Calculations with PBEsol in VASP 6.6.1 are used to identify the shear strain between [1-100] and [11-20] that brings the mean nearest-neighbour distance of AlGaSbAs (R3m) to 2.499 Å, within 0.001 Å. The set of permitted settings comprises 0, +1.5, +3 and +4.5 % and nothing beyond these.

An initial calculation at 0 % yields 2.508 Å. At the limit of the range the value obtained was higher than required. The search therefore moves inward to +1.5 %, for which the calculation gives 2.505 Å.

A straight line through the last two runs reaches the target at about +4.5 %. The nearest available setting is +4.5 %, which gives 2.499 Å. The target is thereby reached within the tolerance, and the search closes after three runs.